This workflow looks for the pressure that brings the band gap of GeO2 (rutile) to 4.040 eV, with a tolerance of 0.030 eV. The calculations use G0W0@PBE in VASP 6.6.1. The crystal structures used here were relaxed beforehand with PBEsol. Calculations are possible at 0, 2, 4 and 8 GPa. Settings in between these values are not covered.

Starting at 0 GPa, the calculation returns 3.502 eV. With the first run at the edge of the available settings already too low, the search can only continue in one direction. It proceeds to 4 GPa, where the result is 3.770 eV. The last two results define a straight line that reaches the target at about 8.0 GPa. Since the closest setting available is 8 GPa, the next run uses it and gives 4.023 eV. That is close enough to the target of 4.040 eV, and the search stops after three runs.